At what biaxial strain in the (001) plane does the in-plane stress of MoGe2 (I4/mmm) come to -2.04 GPa? A result within 0.40 GPa is accepted, and each run is made with PBE in CP2K. Only a limited set of settings is available for the calculations, namely -1, -0.5, +0.5 and +1 %.

A first run is made at +1 %, and a value of 3.41 GPa is obtained. It is known that more stretching needs more tensile stress. With the current value too high, the setting is therefore moved to +0.5 %, and 1.74 GPa is obtained. A straight line through the last two runs reaches the target at about -0.63 %. The nearest available setting is -0.5 %, which gives -1.82 GPa. The result agrees with the target within the tolerance, so the search is stopped after three runs.

For reference, every run is summarized below in the order of execution.

```
strain (%)  in-plane stress (GPa)
1                            3.41
0.5                          1.74
-0.5                        -1.82
```